Our goal is an effective electron mass of 0.377 mₑ, within 0.020 mₑ, among 9 crystals of four elements. We compute the effective electron mass of one candidate after another with LDA in VASP 6.6.1.

The table lists the band gap of every candidate, taken from earlier calculations.

```
candidate    structure  band gap (eV)
Sc3Al2InN6        C2/m           1.21
CaMgCo4S8        F-43m           0.61
TiZnTeO6            Cm           1.63
Sr2TiPbO6         Amm2           1.18
Rb2In2Br3F3        R3m           2.24
Lu2GaInO6        P-3m1           1.58
Sr2ZrHfO6         Amm2           3.54
ScGa2InO6        P-6m2           1.92
ScSb3Te5Se          Pm           0.32
```

The choice follows a trend seen in earlier results for crystals of four elements. Those with a larger band gap mostly have a larger effective electron mass.

We start with Sr2TiPbO6, whose effective electron mass comes out at 0.635 mₑ. The value is too high. Next comes ScSb3Te5Se, whose band gap of 0.32 eV is smaller, and it gives 0.227 mₑ. Joining the last two results with a straight line, we expect the target near a band gap of 0.64 eV. The nearest candidate left is CaMgCo4S8, with 0.61 eV. It yields 0.389 mₑ. That value matches the target, 0.377 mₑ, and the search ends after three runs.